**Search over pressure for the wanted lattice parameter c of Ti2Ta3NbC6 (C2)**

For Ti2Ta3NbC6 (C2), we are looking for the pressure that gives a lattice parameter c of 5.40 Å within 0.01 Å. Each run is a MACE-MPA-0 calculation in MACE. For now, the set of settings we can run is limited to 0, 5, 10 and 20 GPa.

We started at 0 GPa and got 5.43 Å. So far the result is too high. Since pressure usually shortens the lattice parameters, we moved to 10 GPa next, and that gave 5.37 Å. A straight line through the last two runs reaches the target at about 5.0 GPa. The nearest setting we can use is 5 GPa, which gives 5.40 Å. This meets the target of 5.40 Å within the tolerance, and the search is finished.